# BiSbTe3 (P3m1): setting the minimum direct gap by pressure

The question is which pressure brings the minimum direct gap of BiSbTe3 (P3m1) to 0.470 eV, within 0.008 eV. Calculations with HSE06@PBE in GPAW 26.7.0 answer it. All crystal structures come from an earlier relaxation with r2SCAN+D3(BJ). The set of possible settings is limited to 0, 0.5, 1 and 2 GPa.

Run one is at 0 GPa. It gives 0.523 eV.

The first setting lay at the edge of the range. The resulting value was too high. The search could only continue in one direction. It continued with 1 GPa. The value there is 0.421 eV.

A straight line through the last two results points to roughly 0.52 GPa. The next run uses 0.5 GPa, the nearest setting. It yields 0.466 eV.

The value falls inside the tolerance. The search took three runs in all.